Below, the strain along [100] under uniaxial stress is varied for GaAlP2 (P-4m2) until its uniaxial stress lies within 0.200 GPa of −2.283 GPa. The calculations were done in GPAW with LDA. Keep in mind that runs exist for -1.5, -0.75, +0.75 and +1.5 % only.

We start at +1.5 %, which gives 1.856 GPa. We know that more stretching needs more tensile stress. With the value too high, the next run uses −0.75 % and gives −1.101 GPa.

The last two runs, joined by a straight line, point to about −1.65 %. The nearest available setting is −1.5 %. It gives −2.149 GPa. This meets the target within the tolerance. In total the search took three runs.